The aim is to find, among 9 crystals of space group Cc, a crystal whose Debye temperature is 168.74 K to within 9.00 K. Candidates are calculated one after another using r2SCAN in the unnamed plane-wave code. The volume per atom of each candidate is known from earlier calculations and is listed below.

| candidate | volume per atom (Å³) |
|---|---|
| NaH3SeO5 | 11.5 |
| CdAg2SnTe3S | 31.3 |
| InCuSeS | 22.8 |
| NaH3SO5 | 10.6 |
| Sc4Ga2Ge3O15 | 12.1 |
| Ag2HgSnTe3S | 31.5 |
| ZnSnAsP | 23.9 |
| MgAg2SnTe3S | 30.9 |
| CdSnAsP | 26.9 |

The selection is guided by a trend seen in earlier results for crystals of space group Cc: those with a larger volume per atom tend to have a lower Debye temperature.

The first candidate is CdSnAsP, with a Debye temperature of 260.02 K. Being too high, the last result points to a larger volume per atom. Ag2HgSnTe3S, with 31.5 Å³, is calculated next and gives 152.41 K. From the last two results, a straight line indicates a volume per atom of roughly 30.8 Å³. MgAg2SnTe3S, whose volume per atom of 30.9 Å³ is nearest among those left, gives 169.93 K. This is the crystal that was sought, and the search ends here.